For CoNi3Si8 (Pmmm), we look for the biaxial strain in the (001) plane that brings the mean nearest-neighbour distance to 2.293 Å, allowing a tolerance of 0.001 Å. Each run is a calculation with r2SCAN in VASP. We should keep in mind that runs can only be made at the following settings: -1.5, -0.75, 0, +0.75 and +1.5 %.

Starting at +1.5 %, we find 2.310 Å. The value so far is too high. Since stretching a crystal usually moves its atoms apart, the next setting should lie on the side this indicates, and so we take +0.75 %, which gives 2.305 Å.

If we draw a straight line through the last two points, it meets the target near -1.05 %. We take -0.75 %, the closest setting we have, and obtain 2.294 Å. This is within the tolerance, and the search is complete after three runs.

The following table gathers the runs from the preceding steps, kept in their original order.

```
strain (%)  mean nearest-neighbour distance (Å)
1.5                                       2.310
0.75                                      2.305
-0.75                                     2.294
```